Determination of the biaxial strain in the (0001) plane at which AlBAs2 (R3m) attains a specified strain normal to the plane

For AlBAs2 (R3m), runs with PBEsol in VASP were used to locate the biaxial strain in the (0001) plane that gives a strain normal to the plane of 0.4 % ± 0.1 %. The search is restricted to the computed settings, namely -2, -1, +1 and +2 %.

A first calculation at +1 % gives -0.4 %. As a crystal that is stretched in a plane usually gets thinner across it, and the value obtained so far was too low, the search continued with -2 %. The result was 0.8 %. From the last two points, a linear estimate puts the target at roughly -1.0 %. The nearest setting is -1 %, where the result is 0.4 %. As the result falls within the tolerance, the search is complete.

The table below summarises the runs described above, listed in the sequence in which they were made.

```
strain (%)  normal strain (%)
1                        -0.4
-2                        0.8
-1                        0.4
```